Targeting a specified mean nearest-neighbour distance in TaNbAl2S8 (C2) through control of biaxial strain in the (001) plane

This search seeks the biaxial strain in the (001) plane for which TaNbAl2S8 (C2) has a mean nearest-neighbour distance of 2.2617 Å, with a tolerance of 0.0006 Å. Each run is a PBEsol calculation performed in VASP 6.6.1. Within this study, a crystal can be evaluated at -3, -1.5, 0, +1.5 and +3 % only.

The search begins at +3 %, where the result is 2.2715 Å. So far the value is too high. It is known that stretching a crystal usually moves its atoms apart. The search therefore moves to +1.5 %, and the result is 2.2690 Å. Drawing a straight line through the two most recent points, one expects the target at roughly -2.9 %. The run at -3 %, the nearest available setting, gives 2.2605 Å. Between -3 % and +1.5 % the target must be crossed. The next calculation is accordingly placed at 0 % and gives 2.2667 Å. With the target bracketed by the runs at -3 % and 0 %, the calculation is repeated at -1.5 %, which lies in between, and gives 2.2636 Å. The search ends without a setting that satisfies the tolerance. Between the neighbouring settings -3 % and -1.5 % the result passes the target of 2.2617 Å, but neither is close enough. The best available is -3 %, at 2.2605 Å. Linear interpolation places the target at about -2.4 %.